**Films that contain chlorine screened by ionisation energy**

Goal: an ionisation energy of 5.0 eV, with a tolerance of 0.1 eV. Candidates: 14 films that contain chlorine. Method: PBE in Quantum ESPRESSO, one crystal per run. Earlier calculations give the band gap of each candidate:

| candidate | crystal structure | film | band gap (eV) |
|---|---|---|---|
| Ca2ClF3(11-20) | R3m | 7.8 Å | 5.1 |
| Cs2PtI3Cl3(11-20) | R3m | 4.0 Å | 1.6 |
| Mg2PCl(11-20) | P3m1 | 7.9 Å | 1.5 |
| LuTiClO3(100) | C2/m | 9.5 Å | 2.6 |
| Cs3K2Cl5(110) | P4/mmm | 11.5 Å | 4.2 |
| CsAgCl2(001) | Cmcm | 11.6 Å | 2.7 |
| Li4BrCl3(10-10) | – | 14 Å, Br at the surface | 4.8 |
| Na2MnCl4(010) | Pbam | 12.0 Å | 2.2 |
| La2Br3Cl3(0001) | – | 9 Å, Br at the surface | 3.3 |
| Sr2ClF3(11-20) | R3m | 4.2 Å | 5.1 |
| LiAg3Cl4(100) | C2/m | 6.4 Å | 2.1 |
| KClO3(100) | Pnma | 6.9 Å | 5.5 |
| ScH2Cl(11-20) | P6/mmm | 5.4 Å | 0.6 |
| LaCl3(10-10) | P6_3/m | 13.2 Å | 3.8 |

The choice rests on earlier results for films that contain chlorine. There, the ionisation energy is mostly higher where the band gap is larger. Cs3K2Cl5(110) comes first, with an ionisation energy of 5.4 eV. Too high. A crystal with a smaller band gap comes next: La2Br3Cl3(0001), at 3.3 eV. It gives 6.8 eV. Band gap pointed one way, but the result for La2Br3Cl3(0001) went the other. The rule of thumb has limits. To bring the value down, the next candidate has a smaller band gap: Mg2PCl(11-20) (1.5 eV). It returns 5.0 eV. Done in three runs: this crystal is the one that was looked for.